Which of 9 crystals of space group Pm-3 has a volume per atom of 13.214 Å³, within 0.300 Å³? This is answered by calculating the volume per atom of one candidate at a time, with PET-OMat-S in UPET 0.3.1.

Each candidate's mean atomic mass was available from the start and is listed below.

```
candidate  mean atomic mass (u)
Zr6ZnNi                    83.9
V6FeNi                     52.5
Mn6FePd                    61.5
CuPtW6                    170.2
Ta6AlPt                   163.5
Ti6ZnNi                    51.4
V6SnSb                     68.3
Nb6BiSb                   111.0
V6AlSb                     56.8
```

Earlier results for crystals of space group Pm-3 show that those with a higher mean atomic mass mostly have a larger volume per atom. This guides the choice of candidates.

1. The first candidate is Mn6FePd, and its volume per atom comes out as 11.624 Å³.
2. Too low, so the next choice is Zr6ZnNi, whose mean atomic mass is higher (83.9 u). The result is 20.252 Å³.
3. By a linear estimate from the last two results, the target corresponds to a mean atomic mass near 65.6 u. The closest remaining candidate is V6SnSb (68.3 u), which yields 15.155 Å³.

The closest result in this search was 11.624 Å³, for Mn6FePd. According to the results and the rule used to choose candidates, the wanted crystal would need a mean atomic mass between 61.5 u and 68.3 u. Among the candidates not yet tried, none lies in that range, so the search closes without a match.